The target is a maximum zone-centre phonon frequency without LO shift of 529.7 cm⁻¹, with a tolerance of 10.0 cm⁻¹, and the candidates are 14 crystals that contain selenium. Their maximum zone-centre phonon frequency without LO shift is calculated one by one with r2SCAN in the unnamed code.

The volume per atom of each candidate, known from earlier calculations, is listed in the table below.

| candidate | structure | volume per atom (Å³) |
|---|---|---|
| Zn2CdSe3 | Imm2 | 24.60 |
| HgSe | P3_221 | 27.84 |
| MgHfSe3 | R-3 | 23.96 |
| WSe3 | P6/mmm | 32.17 |
| Tl3AsSe3 | R3m | 30.14 |
| GaCu2BSe4 | I-4 | 19.29 |
| Hg5Se4S | R3m | 28.84 |
| AlCuSe2 | P6_3/mmc | 21.96 |
| AlWSe4 | Cmmm | 22.47 |
| BaYSe2F | P4/mmm | 27.20 |
| MgCd5Se3S3 | P3m1 | 26.63 |
| ZnCu2GeSe4 | I-42m | 21.77 |
| InAgSe2 | I-42d | 28.08 |
| RbSeCF3 | P2_1/c | 21.67 |

Among crystals that contain selenium, earlier results show that those with a larger volume per atom mostly have a lower maximum zone-centre phonon frequency without LO shift. This trend guided the choice of candidates.

1. The search begins with Hg5Se4S, for which the calculation gives 245.7 cm⁻¹.
2. Since the result lies below the target, the next candidate should have a smaller volume per atom. This is Zn2CdSe3, with 24.60 Å³, and its calculation gives 216.3 cm⁻¹.
3. The result for Zn2CdSe3 moved away from the target, contrary to the rule of thumb, which shows that the volume per atom is not the only factor. The search nevertheless continues. Since the result lies below the target, the next candidate should have a smaller volume per atom. This is GaCu2BSe4, with 19.29 Å³, and its calculation gives 531.1 cm⁻¹.

With this result the search is complete: this crystal is the one that was looked for, and it took three runs to find it.